Sought is a crystal among 10 vanadium-doped crystals that contain silicon whose substitution energy lies within 0.040 eV of 0.392 eV. Calculations use PET-OMAD-S in UPET 0.3.1, one candidate after another.

Given data: the change in volume per atom of every candidate, taken from earlier calculations.

```
candidate,crystal structure,defect,change in volume (%)
Ti5Si3,P6_3/mcm,"V-doped, cell of 48 atoms",-0.6
TiCoNiSi3,R3m,"V-doped, −1% biaxial strain in the (0001) plane, cell of 24 atoms",-0.7
Ti3Ta3Si2C4,P3m1,"V-doped, cell of 48 atoms",-0.8
NbSi2,P6_422,"V-doped, cell of 27 atoms",-1.4
TaSiC2,P3m1,"V-doped, cell of 36 atoms",0.2
TaWSi4,Cmmm,"V-doped, cell of 36 atoms",-1.0
WSi2,I4/mmm,"V-doped, −2.4% biaxial strain in the (001) plane, cell of 27 atoms",-0.2
W4Si5Ge3,Cm,"V-doped, cell of 36 atoms",-0.4
Ti5Si3C,P6_3/mcm,"V-doped, cell of 36 atoms",-0.8
TiNiSi2,Pmmm,"V-doped, cell of 32 atoms",-0.7
```

Among vanadium-doped crystals that contain silicon, a larger change in volume per atom has mostly gone with a lower substitution energy in earlier results, so the search uses this as a guide.

Starting with V-doped Ti3Ta3Si2C4, the result is 0.592 eV. The result lies above the target, so V-doped Ti5Si3, whose change in volume per atom is larger at -0.6 %, is tried. It gives 0.099 eV. That is too low, so a crystal with a smaller change in volume per atom comes next: V-doped TiCoNiSi3, with a change in volume per atom of -0.7 %. It gives 0.402 eV. That matches the target of 0.392 eV, and the search stops after three runs.